### Which of the crystals of four elements has the mean nearest-neighbour distance we want

Let's search 13 crystals of four elements for one whose mean nearest-neighbour distance comes to 1.989 Å, within 0.030 Å, calculating one candidate at a time with SevenNet-l3i5+D3(BJ) in SevenNet.

Here is the mean atomic mass of each candidate, which is already known:

```
candidate   structure  mean atomic mass (u)
LaScNb2O8         I-4                 41.47
Ba2SrTi3O9       P4mm                 43.32
Y3AlGa2N6          Cm                 43.10
Be3Cd3Se5S       P3m1                 65.93
HfZn2PbO6          R3                 61.24
MgCd2Te2Se       P3m1                 97.22
K2SI3Br3          R3m                 81.19
ScTaGe2O8         I-4                 41.60
Sr2ScTaO6        C2/c                 49.71
ZnCdTeSe          R3m                 96.09
MgHf2CdO6          R3                 58.97
RbY2AgF8       P2_1/m                 43.59
Cu2ZnSnS4       I-42m                 54.93
```

Going by earlier results for crystals of four elements, those whose mean atomic mass is higher mostly have a mean nearest-neighbour distance that is larger. That steers the next pick.

The search opens with ScTaGe2O8, with a mean nearest-neighbour distance of 1.836 Å. This undershoots. The search turns to Sr2ScTaO6, whose mean atomic mass is higher at 49.71 u. The result is 2.130 Å. Taking a straight line through the last two results, the target lands at a mean atomic mass near 45.82 u, so we try RbY2AgF8, at 43.59 u, and get 2.299 Å. That didn't go as expected. With RbY2AgF8 we landed further from the target, so clearly the mean atomic mass isn't all that matters. To lower the result, a candidate with a lower mean atomic mass is needed. Y3AlGa2N6, at 43.10 u, gives 2.015 Å. Finally, Y3AlGa2N6 comes out at 2.015 Å, close enough to 1.989 Å, and we stop after four runs.